### How the pressure must be set to reach the wanted density in Al (P6_3/mmc)

Task: determine the pressure for which the density of Al (P6_3/mmc) equals 2.91 g/cm³ to within 0.01 g/cm³, using PBEsol calculations in the unnamed code. Restrict the search to -1, 0, 0.3, 0.7, 3, 5 and 7.5 GPa, since these are the only settings at which runs can be carried out.

We start at -1 GPa and obtain 2.72 g/cm³. The current result is too low. Given that pressure raises the density, 0.7 GPa is the sensible next choice, and it yields 2.78 g/cm³. Linearly, the target would lie at about 4.38 GPa. The closest setting available is 5 GPa. It gives 2.91 g/cm³. That is close enough to the target, so we stop here.

The table below lists every run described above, in the order in which it was carried out.

```
pressure (GPa)  density (g/cm³)
-1                         2.72
0.7                        2.78
5                          2.91
```